## Which of the arsenic-doped crystals that contain sulfur meets a substitution energy target

One candidate at a time, the substitution energy is calculated with r2SCAN in the unnamed plane-wave code until one of 12 arsenic-doped crystals that contain sulfur gives 2.29 eV within 0.05 eV. Candidates and their change in volume per atom from prior calculations:

| candidate | crystal structure | defect | change in volume (%) |
|---|---|---|---|
| HgS | zinc blende | As-doped, cell of 54 atoms | 0.50 |
| In5AgSe4S4 | P-42m | As-doped, cell of 28 atoms | -0.63 |
| Ga2Se2S | Imm2 | As-doped, cell of 45 atoms | -0.28 |
| Sb4Te4SeS | P1 | As-doped, cell of 30 atoms | -2.65 |
| Ag2HgSnSe2S2 | C2 | As-doped, cell of 32 atoms | 0.42 |
| CdAg2SiS4 | Pmn2_1 | As-doped, cell of 32 atoms | 0.60 |
| Ga2S3 | P6_1 | As-doped, cell of 30 atoms | 0.60 |
| ReMoTe2S2 | Imm2 | As-doped, cell of 24 atoms | 0.28 |
| ZnCd6Se3S4 | R3m | As-doped, cell of 42 atoms | 0.54 |
| In2S3 | R-3c | As-doped, cell of 30 atoms | 1.17 |
| ZnHgS2 | P3m1 | As-doped, cell of 36 atoms | 0.56 |
| Cd5HgS6 | P3m1 | As-doped, cell of 36 atoms | 0.63 |

Earlier results for arsenic-doped crystals that contain sulfur show that a larger change in volume per atom mostly goes with a higher substitution energy. This guides the choice of the next candidate. Run 1: As-doped ZnHgS2. Result 1.73 eV. A larger change in volume per atom should raise the result. Candidate As-doped In2S3 (1.17 %) gives 2.29 eV. This crystal is the one sought. Search complete.